## Biaxial strain in the (100) plane as a route to a target band gap in Na2TiNiO4 (P2/m)

At which biaxial strain in the (100) plane does the band gap of Na2TiNiO4 (P2/m) reach 0.913 eV, within 0.007 eV? Calculations with PBE in Quantum ESPRESSO answer this. Only -0.75, 0, +0.75 and +1.5 % are possible as settings for the runs.

Starting at 0 %, the calculation gives 0.895 eV. The result is too low, but a single run does not show the direction. The next run, at +1.5 %, gives 0.961 eV. A straight line through the last two runs reaches the target at about +0.41 %. The nearest available setting is +0.75 %, which gives 0.929 eV. The search ends without a match. Between 0 % and +0.75 %, two adjacent settings, the result passes 0.913 eV, yet neither lands within the tolerance. +0.75 % comes closest, giving 0.929 eV. Interpolating linearly between them gives a setting of about +0.40 %.